The question is at which biaxial strain in the (0001) plane the band gap of SrHfO3 (R-3) reaches 4.98 eV, within 0.01 eV. This can be answered with calculations using r2SCAN in the unnamed plane-wave code. The set of settings is fixed at -1, 0, +1 and +2 %, and runs outside that set are not possible.

I started at +1 %, which gives 5.12 eV.

The value is above the target. With only one point the direction is unknown, so I tried -1 % next, which gives 5.29 eV.

The linear estimate from the last two runs is about +2.6 %. The nearest setting I can use is +2 %, and it gives 4.99 eV.

This result is close enough to 4.98 eV, and the search ends after three runs.